**Finding the biaxial strain in the (001) plane that gives BaCdAs2O7 (P-1) the wanted density**

The question for this entry: at which biaxial strain in the (001) plane does the density of BaCdAs2O7 (P-1) reach 5.090 g/cm³, within 0.010 g/cm³? We answer it with PBEsol calculations in VASP 6.6.1. The setup allows runs at -1.5, 0, +1.5 and +3 % and at nothing in between.

Our first setting is 0 %. It gives 5.266 g/cm³. The value so far is too high. Since stretching a crystal usually lowers its density, the next setting to try is +3 %, which gives 5.086 g/cm³. The result lies within the tolerance, and we stop the search at this point.